# Finding the pressure at which TiVMnFe (P4mm) reaches a target volume per atom

Calculations with PBEsol in VASP were used to determine the pressure at which TiVMnFe (P4mm) attains a volume per atom of 11.447 Å³, within 0.020 Å³. Within this study, runs can be made at 0, 2.5, 5 and 10 GPa and at no other setting.

Starting from 0 GPa, we obtain 11.899 Å³. At this stage the result was too high. It is known that pressure lowers the volume per atom, so 5 GPa was chosen next, giving 11.656 Å³.

At 10 GPa, the setting closest to the linear estimate of 9.3 GPa, the result is 11.437 Å³. Since this result is within the tolerance, no further runs were needed. In total, the search took three runs.